The goal is a mean nearest-neighbour distance of 2.69 Å for Si (diamond), within 0.02 Å. The setting varied is the share of Si replaced by Sn. Calculations use WC in SIESTA. The available settings are limited to 0, 37.5, 50, 75 and 100 %.

A first calculation is made at 0 %. It returns 2.36 Å. With 50 %, the second run gives 2.61 Å. It is chosen because the first run, made at the end of the range, gave a value that is too low. Only one side of the range was left to search. Fitting a straight line to the last two runs gives an estimate of 66 %. The run is made at 75 %, the nearest available setting. The result is 2.69 Å. The result is close enough to the target. The search finishes after three runs.

The table that follows gives all runs in the sequence in which they were carried out.

```
share replaced (%)  mean nearest-neighbour distance (Å)
0                                                  2.36
50                                                 2.61
75                                                 2.69
```